We want to find which of 9 crystals of space group Fd-3m has a product of resistivity and mean free path of 16.36 ×10⁻¹⁶ Ω m², within 0.40 ×10⁻¹⁶ Ω m². We calculate the product of resistivity and mean free path for one candidate at a time with r2SCAN in the unnamed plane-wave code.

Earlier calculations give the volume per atom of each candidate, as listed below.

```
candidate,volume per atom (Å³)
NaAu,19.722
LiCd,18.569
TaW,16.759
LiZn,14.172
WMo,15.782
TiW,16.039
VW,14.571
NaPd,17.730
NaIn,24.586
```

Earlier results show a trend for crystals of space group Fd-3m. When their volume per atom is larger, their product of resistivity and mean free path is mostly larger as well, so I let this guide the choice. The search opens with NaPd, which gives 15.64 ×10⁻¹⁶ Ω m². The value falls short of the target. We therefore try LiCd, which has a larger volume per atom of 18.569 Å³, and obtain 10.15 ×10⁻¹⁶ Ω m². Against the rule of thumb, LiCd takes us further from the target. The volume per atom alone does not decide the outcome, and we go on. With the result below the target, we turn to a larger volume per atom. The candidate NaAu has a volume per atom of 19.722 Å³ and gives 16.16 ×10⁻¹⁶ Ω m². The search stops here, after three runs, because this crystal meets the target closely enough.